This search seeks the strain along [010] under uniaxial stress for which the volume per atom of Pb4TeSe2S (C2/m) equals 28.667 Å³ within 0.010 Å³. All runs are PBEsol calculations in Quantum ESPRESSO. Only the settings -1, 0, +1 and +2 % are available for calculation.

At 0 %, the first run yields 28.772 Å³.

The last result was too high. The relevant physical fact is that stretching a crystal usually gives it more volume. Accordingly, -1 % was chosen next. This run gave 28.671 Å³. The deviation from 28.667 Å³ is within the tolerance. In total, the search took two runs.